## BaZrS3 (Pnma): the biaxial strain in the (010) plane needed for a target band gap

At which biaxial strain in the (010) plane does the band gap of BaZrS3 (Pnma) reach 0.996 eV, within 0.030 eV? PBE calculations in CP2K answer this. Calculations are available only at -4.5, -3, -1.5 and 0 %.

A first calculation at -3 % returns 0.847 eV. Below the target, and with one run the way to go is unclear. The run at -1.5 % gives 0.983 eV. The value falls within the tolerance, and no further runs are needed.